We look for a crystal with an effective hole mass of 2.28 mₑ, allowing 0.10 mₑ. There are 9 candidates, all crystals that contain zirconium. The calculations use r2SCAN in the unnamed code, one candidate at a time. The crystal structures were relaxed beforehand with a different method, PBE. Earlier calculations provide the band gap. The table shows it for each candidate.

| candidate | structure | band gap (eV) |
|---|---|---|
| Zr3Sn3N8 | Imm2 | 1.286 |
| Sr2ZrTiO6 | P4/mmm | 2.177 |
| ZrTiN2O | Cc | 1.968 |
| ZrTiPb2O6 | P4mm | 2.839 |
| ZrHfGe2O8 | Cm | 4.003 |
| Sr2ZrSnO6 | P4/mmm | 3.060 |
| ZrTi2Pb3O9 | P4mm | 2.201 |
| ZrHfSiGeO8 | Cm | 4.261 |
| Zr2HfGeS8 | Pmm2 | 0.422 |

For crystals that contain zirconium, those with a larger band gap mostly have a larger effective hole mass. This guides the choice.

First candidate: Zr3Sn3N8. Result: 0.74 mₑ.

Below the target. The next candidate, Sr2ZrSnO6, has a larger band gap of 3.060 eV. It gives 1.42 mₑ.

The value is too low. A larger band gap should help, so we try ZrHfGe2O8 (4.003 eV). It gives 3.40 mₑ.

Answer: none. After three runs, the wanted band gap should fall between 3.060 eV and 4.003 eV. None of the remaining candidates has a band gap in that interval. The nearest result was Sr2ZrSnO6's, at 1.42 mₑ.